Here the question is which of 13 crystals of space group R3m has a band gap of 2.42 eV, within 0.10 eV. To answer it, I calculate the band gap with LAK in VASP, one crystal at a time. The crystal structures used here had already been relaxed with HSE06. The table below gives the mean atomic mass of each candidate, which is known in advance.

| candidate | mean atomic mass (u) |
|---|---|
| AlCdAsSe | 73.3 |
| AgTeCN | 65.4 |
| ZnCd4Te4Se | 110.4 |
| ZnAlSbTe | 85.4 |
| AlBN2 | 16.5 |
| ZnHg2PbTe4 | 148.0 |
| Al4HgAs4Se | 68.7 |
| ZnS | 48.7 |
| SnPb4TeSe4 | 139.1 |
| AgCSN | 41.5 |
| CuCSN | 30.4 |
| ZnAl4As4Se | 55.2 |
| Cd4HgTe4Se | 124.0 |

Earlier results on crystals of space group R3m link a higher mean atomic mass to a smaller band gap in most cases, and I rely on that when picking candidates. For ZnAl4As4Se, the first crystal I calculate, the result is 2.16 eV. That is too low, so I turn to a crystal with a lower mean atomic mass: AgCSN, whose mean atomic mass is 41.5 u. It gives 2.47 eV. That matches the target of 2.42 eV, and I stop after two runs.